## Crystals of four elements: identification of a crystal with a specified minimum direct gap

One candidate at a time, optB88-vdW calculations in VASP are used to find which of 11 crystals of four elements reaches a minimum direct gap of 1.2 eV, to within 0.2 eV. Relaxation of the structures had been done with r2SCAN in advance. Known mean atomic masses of the candidates:

```
candidate,mean atomic mass (u)
Ba2TaAlO6 (Fm-3m),57.86
ZrSi3Ge2N8 (Cc),30.91
Na2CuPS4 (I-4),33.59
MgSc2GeO6 (P2_1/c),28.28
BaSrZr2O6 (Cmmm),50.34
Mg2ZnSe2S (Cmc2_1),50.67
K2LiSbCl6 (Fm-3m),41.96
Ba2ScTaO6 (P4/mmm),59.66
GaIn2AsP2 (Cm),72.71
K2TeOF4 (Cmcm),37.22
SrCaCd4As4 (C2/m),87.70
```

For crystals of four elements, a higher mean atomic mass has mostly been found together with a smaller minimum direct gap in earlier results. The next candidate was selected on this basis.

For ZrSi3Ge2N8, taken first, the minimum direct gap is found to be 3.0 eV.

The value exceeds the target. A higher mean atomic mass is chosen, that of BaSrZr2O6 (50.34 u), giving 3.5 eV.

Contrary to expectation, BaSrZr2O6 lies further from the target. So the mean atomic mass alone does not decide the outcome, and the search goes on. Since the result is too high, GaIn2AsP2 follows, its mean atomic mass being higher at 72.71 u. It gives 0.3 eV.

From a straight line through the latest two points, a mean atomic mass of about 66.42 u is expected. Ba2ScTaO6 (59.66 u) is calculated next: 1.2 eV.

The crystal sought is therefore this one. No further candidates were examined.